You wanted to know at which share of S replaced by Te Li3NbS4 (P-43m) has a longitudinal speed of sound of 2.547 km/s, to within 0.050 km/s. I ran PBE in CP2K at several settings to find out. Keep in mind that the calculations can only be done at 0, 25, 50 and 75 %.

At 75 %, the first result was 2.311 km/s. After the first result came back too low at an end of the range, the search could only go one way. 25 % was next in line and returned 2.812 km/s. Going by a straight line through the last two points, about 51 % should hit the target. The nearest setting, 50 %, gave 2.527 km/s. With that, the target of 2.547 km/s is met within the tolerance, and the search is done.